**Target effective electron mass in crystals that contain antimony**

Search among 9 crystals that contain antimony for an effective electron mass of 0.177 mₑ (tolerance 0.020 mₑ). Each candidate run separately, PBEsol in VASP. Earlier calculations give the following minimum direct gap for the candidates.

| candidate | structure | minimum direct gap (eV) |
|---|---|---|
| KSbO2 | C2/c | 1.821 |
| InAlSb2 | F-43m | 0.467 |
| NbPb2SbO6 | Pmm2 | 1.067 |
| Rb2Ca2SbAs | P4mm | 1.478 |
| Ba4Sb2O | I4/mmm | 0.501 |
| Bi3SbTe3S3 | Cm | 0.623 |
| Al4GaSbAs4 | R3m | 0.644 |
| Na2BiSbO6 | R3 | 0.730 |
| ScSbO4 | I4_1/amd | 2.133 |

Earlier results for crystals that contain antimony show that a larger minimum direct gap mostly goes with a larger effective electron mass. This guides the choice of candidates here. The first candidate, KSbO2, gives 0.651 mₑ. Too high, so the search moves to a smaller minimum direct gap. Ba4Sb2O, with 0.501 eV, gives 0.160 mₑ. Result for Ba4Sb2O: 0.160 mₑ. Within tolerance. Search ends.